### Which share of Se replaced by S gives SnSe2 (single layer) the lattice parameter a I want

At which share of Se replaced by S does the lattice parameter a of SnSe2 (single layer) reach 3.780 Å, within 0.009 Å? I answered this with PBE calculations in VASP 6.6.1. The only settings available for runs are 0, 37.5, 62.5, 75 and 100 %.

I began with 75 % and got 3.741 Å. That is too low, and one run does not show which way to go, so I tried 37.5 %. It gives 3.804 Å. From a linear estimate over the last two runs, the target should be near 52 %. The nearest setting I can use is 62.5 %: 3.761 Å. The two neighbouring settings 37.5 % and 62.5 % enclose the target of 3.780 Å, but both results miss it by more than the tolerance. The best I have is 62.5 %, which gives 3.761 Å. By linear interpolation, the target would sit at about 51 %.